Data on Hf2TeSe2S (P3m1): pressure and the resulting density

This section records a search for the pressure that brings the density of Hf2TeSe2S (P3m1) to 8.00 g/cm³, with a tolerance of 0.02 g/cm³. All runs use PBE+D3(BJ) in GPAW 26.7.0. Calculations are available only at the following settings: 0, 0.5, 1, 1.5 and 2 GPa.

Starting at 0 GPa, the result is 7.61 g/cm³.

The next run uses 1 GPa and gives 7.82 g/cm³. This choice follows from the value so far being too low, since pressure raises the density.

Drawing a straight line through the last two results gives about 1.86 GPa for the target. The run is made at 2 GPa, the nearest available setting, and yields 8.00 g/cm³.

This value is acceptable, being within the tolerance, and the search concludes with three runs in all.